## Search across crystals that contain phosphorus for a given transverse speed of sound

This workflow searches 12 crystals that contain phosphorus for a transverse speed of sound of 4.66 km/s, accepting results within 0.07 km/s. Each candidate is calculated in turn with WC in GPAW 26.7.0. Each candidate's mean nearest-neighbour distance has already been calculated. The values are summarised in the table below.

| candidate | structure | mean nearest-neighbour distance (Å) |
|---|---|---|
| GaP | wurtzite | 2.371 |
| Al3AsP2 | I-4m2 | 2.390 |
| ZrCoP | half-Heusler | 2.445 |
| BP | zinc blende | 1.959 |
| Ga4As3P | Amm2 | 2.421 |
| Ga5As4P | I-4 | 2.421 |
| Al3P2N | P3m1 | 2.133 |
| AlP | rock salt | 2.522 |
| GaBP2 | P-4m2 | 2.112 |
| AlP | wurtzite | 2.368 |
| CuSnPF | P4/mmm | 2.235 |
| Al4As3P | Amm2 | 2.418 |

For crystals that contain phosphorus, earlier calculations indicate that a lower transverse speed of sound mostly accompanies a larger mean nearest-neighbour distance. The candidates are ranked accordingly.

We begin with Ga4As3P, which gives 2.97 km/s. As the value falls short of the target, a crystal with a smaller mean nearest-neighbour distance is chosen next. This is Al3P2N, at 2.133 Å, and the result is 4.29 km/s. Linear estimate for the mean nearest-neighbour distance at the target: about 2.052 Å. Nearest remaining candidate: GaBP2, at 2.112 Å, giving 4.62 km/s. This is the crystal the search was looking for, so it ends here.